At which biaxial strain in the (010) plane does the mean nearest-neighbour distance of NiCu8Ag6Pt (Pm) reach 2.564 Å, within 0.004 Å? We answer this with PET-OMAD-S calculations in UPET 0.3.1. Keep in mind that runs can be done at -2.4, -1.2, 0, +1.2 and +2.4 % and nowhere in between.

A first run at +2.4 % gives 2.582 Å. The current value is too high. Since stretching a crystal usually moves its atoms apart, we choose +1.2 %, and the result is 2.580 Å. We need to go further in the same direction. At −1.2 %, the result is 2.551 Å. A linear estimate from the last two runs points to about −0.1 %, so we run at 0 %, the closest setting, and get 2.571 Å. Neither −1.2 % nor 0 % lands within the tolerance, although their results lie on either side of 2.564 Å. Of the two, 0 % comes closest, with 2.571 Å. Linear interpolation suggests the target would be met at about −0.4 %.